## Locating the pressure at which Y2CdSe4 (spinel) attains a given change in volume per atom

For Y2CdSe4 (spinel), the question is which pressure brings the change in volume per atom to -1.48 %, within 0.10 %. This is answered by calculations with LDA in VASP. Runs are limited to 0.5, 1, 1.5 and 2 GPa, and no intermediate settings are available.

Starting at 2 GPa, we obtain -2.92 %. A value that is too low at the outermost setting leaves only one direction for the search. The next run therefore used 1 GPa, and the value obtained was -1.52 %. The result is within the tolerance of the target value, so no further runs are needed.